Sought is the pressure at which AlInCu2O4 (P2/m) has a volume per atom of 11.591 Å³ (within 0.020 Å³). Calculations with PBEsol in ABINIT are used for this. Runs can be performed at the following settings only: 0, 1.5, 3 and 4.5 GPa.

A first run at 0 GPa gives 11.711 Å³. Because pressure lowers the volume per atom, a value that is too high indicates on which side the next setting should lie. The setting 1.5 GPa was taken and yielded 11.595 Å³. The target of 11.591 Å³ is reached within the tolerance. No further settings were tried.